Screening crystals of space group P-3m1 that contain antimony for a specified c-axis product of resistivity and mean free path

Among 10 crystals of space group P-3m1 that contain antimony, a crystal is sought with a c-axis product of resistivity and mean free path of 11.47 ×10⁻¹⁶ Ω m², within a tolerance of 1.00 ×10⁻¹⁶ Ω m². The c-axis product of resistivity and mean free path of each candidate is calculated in turn with PBEsol, using the unnamed plane-wave code.

Earlier calculations provide the volume per atom for every candidate, as given in the following table.

```
candidate  volume per atom (Å³)
La3Sb2S                   30.38
CaCu2Sb2                  22.20
SrSn2Sb2                  32.42
CaSn2Sb2                  30.90
Lu3Sb2S                   24.06
Y3Sb2S                    25.72
Ag2AuSb                   19.21
LaAl2Sb2                  26.12
SrCu2Sb2                  23.84
Sc3Sb2S                   21.76
```

The choice is guided by a trend in earlier results for crystals of space group P-3m1 that contain antimony: those with a larger volume per atom mostly show a larger c-axis product of resistivity and mean free path. The first candidate is La3Sb2S, for which the c-axis product of resistivity and mean free path comes out as 45.35 ×10⁻¹⁶ Ω m². Since the value exceeds the target, the next candidate should have a smaller volume per atom. The choice falls on Sc3Sb2S (21.76 Å³), which gives 49.68 ×10⁻¹⁶ Ω m². The result for Sc3Sb2S has moved away from the target, contrary to the rule of thumb, which indicates that the volume per atom is not the only factor involved. The search nonetheless continues. To lower the result, the search moves to a smaller volume per atom, selecting Ag2AuSb (19.21 Å³). The value obtained is 12.08 ×10⁻¹⁶ Ω m². Accordingly, this is the crystal that was looked for, and no further candidates need be examined.